This search goes through 9 crystals of space group Cm to find an effective hole mass of 0.243 mₑ, within 0.010 mₑ. We calculate the effective hole mass with r2SCAN in the unnamed plane-wave code for one crystal at a time. The following table collects the band gap of the candidates, as earlier calculations give it.

| candidate | band gap (eV) |
|---|---|
| Si5Ge3 | 0.677 |
| Mg4BeCdTe6 | 2.796 |
| Sc2Ge2Te4Se | 0.744 |
| CuAg2SeC3S2N3 | 2.254 |
| AlGa3Hg2Se4 | 1.779 |
| Zn2SnTe2Se | 0.357 |
| MgHg5S6 | 0.370 |
| Zn2CdTe2Se | 1.228 |
| Mg3Be2CdTe6 | 2.710 |

Earlier results for crystals of space group Cm show that those with a larger band gap mostly have a larger effective hole mass, and this guides the choice of the next candidate.

1. The search starts with Si5Ge3, whose effective hole mass comes out as 0.161 mₑ.
2. A larger band gap should raise the value, so we try Sc2Ge2Te4Se (0.744 eV) and find 0.166 mₑ.
3. This is too low, so the next candidate has a larger band gap: Zn2CdTe2Se, with 1.228 eV. It gives 0.243 mₑ.

With 0.243 mₑ, Zn2CdTe2Se meets the target of 0.243 mₑ, and the search ends after three runs.